Among 9 crystals that contain lanthanum, we want one whose formation energy is -3.039 eV/atom, within 0.100 eV/atom. The formation energy comes from MACE-MPA-0 calculations in MACE 0.3.16, one crystal at a time.

Here is the volume per atom for each candidate, taken from earlier calculations.

```
candidate           volume per atom (Å³)
LaScTaNbO8 (I-4)                    12.9
La2TaNbO8 (P2)                      14.1
LaYH2O4 (Pm)                        12.5
LaRuBi2O6 (R3)                      15.4
LaMgBiSb (P4/nmm)                   29.3
LaSi6 (P4/nbm)                      18.2
La2TiGaO6 (P4/mmm)                  12.2
LaTiTaNbO8 (P2)                     12.9
La2InNi2 (P4/mbm)                   22.8
```

Among crystals that contain lanthanum, the formation energy is mostly higher where the volume per atom is larger. This is known from earlier results. We choose candidates with it in mind.

We start with La2InNi2. Its formation energy comes out as -0.460 eV/atom. The value is above the target. So the next crystal should have a smaller volume per atom. LaYH2O4 has 12.5 Å³, and it gives -2.770 eV/atom. The result is too high. Next comes a crystal with a smaller volume per atom. We take La2TiGaO6 (12.2 Å³) and get -3.073 eV/atom. This matches the target of -3.039 eV/atom. The search ends here.